Which share of Ni replaced by Cu gives NiB (Cmcm) the wanted lattice parameter a

Target: a lattice parameter a of 2.932 Å, within 0.004 Å, for NiB (Cmcm). Setting varied: share of Ni replaced by Cu. Method: PET-OMat-S in UPET 0.3.1. Only the settings 0, 8.33, 12.5 and 25 % can be computed.

At 12.5 %, the first run yields 2.952 Å. This is too high, and a single run does not show which way to go. A second run at 0 % gives 2.913 Å. A straight line through the two latest results meets the target near 6.1 %, so the next run uses 8.33 % and gives 2.935 Å. This matches the target within the tolerance. The search ends here, after three runs.